### Screening crystals of space group Cm for a specified minimum direct gap

Aim: to find which of 12 crystals of space group Cm has a minimum direct gap of 5.3 eV, within 0.1 eV. The minimum direct gap is calculated with LAK in VASP, one candidate at a time.

The mean atomic mass of each candidate is already known and is listed below.

```
candidate  mean atomic mass (u)
ScAlIn2N4                    45
Lu2NbAlO7                    53
ScAl3N4                      23
YScIn2N4                     52
Ga4As3P                      67
Al3GaSb3P                    68
InP2N3                       36
KPH2SO3                      19
Al4As3P                      45
LuScIn2N4                    63
AlIn2BN4                     40
In4As3P                      89
```

For crystals of space group Cm, previous results show that the minimum direct gap is mostly smaller where the mean atomic mass is higher. The next candidate is chosen with this in mind.

1. First to be calculated is InP2N3, with 1.2 eV.
2. The result falls short of the target. The next candidate therefore has a lower mean atomic mass: KPH2SO3 (19 u), which gives 5.4 eV.

This crystal meets the target of 5.3 eV, which concludes the search after two runs.